## Finding the biaxial strain in the (001) plane that gives MnFe2CoB2 (Cm) a chosen in-plane stress

Using VASP 6.6.1 with PBE, runs at several values of the biaxial strain in the (001) plane are made until the in-plane stress of MnFe2CoB2 (Cm) is within 0.8 GPa of 7.4 GPa. Runs are available only at the following settings: -1.6, -0.8, +0.8 and +1.6 %.

Starting at -1.6 %, the calculation gives -8.3 GPa. The value so far is too low. Since more stretching needs more tensile stress, the next setting to try is +0.8 %, and it gives 3.7 GPa. Drawing a straight line through the last two results puts the target near +1.54 %. The closest setting on offer is +1.6 %, and it gives 7.2 GPa. That is within the tolerance, so the search ends here.